### Finding the biaxial strain in the (110) plane at which TiSiC2 (P-4m2) reaches a target minimum direct gap

Calculations with PBE in CP2K determine at which biaxial strain in the (110) plane the minimum direct gap of TiSiC2 (P-4m2) reaches 0.22 eV within 0.01 eV. The accessible settings are limited to -3, -2, -1 and 0 %.

A first run at 0 % gives 0.31 eV. The first run, at the limit of the available settings, gave too high a value. Only the settings on one side are left, and -1 % is tried next: 0.29 eV. The last step went the right way but not far enough, so the next run is at -2 %, further on. It gives 0.25 eV. A straight line through the last two runs reaches the target at about -2.8 %. The nearest available setting, -3 %, gives 0.22 eV. This is within tolerance: -3 % gives 0.22 eV, found in four runs.